### Screening crystals that contain caesium for minimum direct gap

Calculations with PBEsol in GPAW, done one candidate at a time, are used to find which of 12 crystals that contain caesium has a minimum direct gap of 4.36 eV within 0.20 eV.

Known values of the formation energy from earlier calculations are collected for all candidates here.

| candidate | formation energy (eV/atom) |
|---|---|
| CsRbIn2BrCl5 (Imm2) | −1.462 |
| Cs2InCuCl6 (P-3m1) | −1.425 |
| CsSrBr3 (Cm) | −2.140 |
| CsScCl4 (R-3m) | −2.023 |
| CsPbI2Br (P4/mmm) | −1.250 |
| Cs2GeSnI6 (R3m) | −1.093 |
| CsBiS2 (R-3m) | −0.817 |
| CsRbBr2 (P4/mmm) | −1.868 |
| Cs2SnPbI6 (P4/mmm) | −1.161 |
| Cs3LuBr3Cl3 (R3m) | −2.068 |
| CsNaH2 (R-3m) | −0.121 |
| Cs2Pd3Se4 (Fddd) | −0.739 |

Within crystals that contain caesium, earlier results link a higher formation energy to a smaller minimum direct gap in most cases, which guides the choice of candidates.

For Cs2Pd3Se4, the first candidate, the calculation gives 1.17 eV. With the result too low, CsScCl4 is chosen for its lower formation energy of −2.023 eV/atom. It returns 2.96 eV. The value is below the target. A candidate with a lower formation energy, CsSrBr3 at −2.140 eV/atom, gives 4.40 eV. With this result, the crystal sought has been found, and the search stops after three runs.